Task: among 14 films with (100) faces that contain oxygen, find one with an ionisation energy of 3.7 eV ± 0.2 eV. Each candidate is calculated separately with PBEsol in VASP.

Earlier calculations give the following band gaps for the candidates.

```
candidate       crystal structure                     film  band gap (eV)
YCrO3(100)                   Pnma                    5.5 Å          0.432
NbAlO4(100)                  P2_1                    4.9 Å          3.028
TiSnO4(100)                 I-4m2                    5.8 Å          2.151
AlGa2InO6(100)                  –  13 Å, Al at the surface          1.972
SrCaO4(100)                  I422                    9.7 Å          2.420
BaSrHf2O6(100)              I-42m                    8.7 Å          3.558
HfTiO4(100)                Pmn2_1                    5.8 Å          4.122
ZrSeO(100)                 P4/nmm                    9.1 Å          1.017
HfMoO5(100)                Pmn2_1                    9.6 Å          1.513
TiSiO4(100)                Pmn2_1                    7.0 Å          1.557
SiO2(100)                P4_12_12                    7.6 Å          5.625
Y2Si3N4O3(100)            P-42_1m                    7.6 Å          1.379
Sr2ZrHfO6(100)               I4/m                    8.6 Å          3.693
GeO2(100)                P4_32_12                    7.5 Å          2.463
```

Guide for the choice: in earlier results for films with (100) faces that contain oxygen, the ionisation energy was mostly higher where the band gap was larger.

NbAlO4(100) comes first and gives 7.6 eV. Since that is too high, ZrSeO(100), with a smaller band gap of 1.017 eV, is next. Result: 5.2 eV. Above the target. Next is YCrO3(100), whose band gap is smaller at 0.432 eV, with a result of 3.8 eV. It meets the target 3.7 eV, and the search ends with this crystal.